Which of the 9 crystals that contain titanium has an elastic constant C33 of 444 GPa, within 10 GPa, is found by calculating candidates in turn with PET-OMAD-S in UPET 0.3.1. For each candidate, the formation energy is already available from previous calculations:

```
candidate    structure  formation energy (eV/atom)
KTi2PC            P4mm                     -0.4386
Hf3TiB8         P6/mmm                     -1.0522
Ti2NbAl5        P4/mmm                     -0.3608
Hf4TiTa5Si6         P3                     -0.7124
Ti2CdN2           P4mm                     -0.9394
Ti2VCN2           P3m1                     -1.4490
TiTa4WC6          P3m1                     -0.6069
Ti2CuAu           P4mm                     -0.3314
Ti2Cd           I4/mmm                     -0.1097
```

Earlier results for crystals that contain titanium show that those with a higher formation energy mostly have a lower elastic constant C33. This guides the choice of the next candidate.

The search begins with Ti2CdN2, which gives 105 GPa. Too low. Next is a crystal with a lower formation energy, namely Ti2VCN2 (-1.4490 eV/atom), which gives 448 GPa. The tolerance is met, and the search ends with this crystal.